Search over strain along [0001] under uniaxial stress for a target volume per atom of AlN (wurtzite)

Calculations with PET-MAD-S 1.6 in UPET 0.3.1 are used to find the strain along [0001] under uniaxial stress at which the volume per atom of AlN (wurtzite) comes to 10.475 Å³, within 0.010 Å³. Runs are possible at -1, 0, +1 and +2 % and at no other settings.

A first run was made at 0 %, giving 10.404 Å³. The result so far is too low. Given that stretching a crystal usually gives it more volume, the appropriate next setting is +1 %, and the value obtained with it is 10.470 Å³. The tolerance is met, so the search is ended here.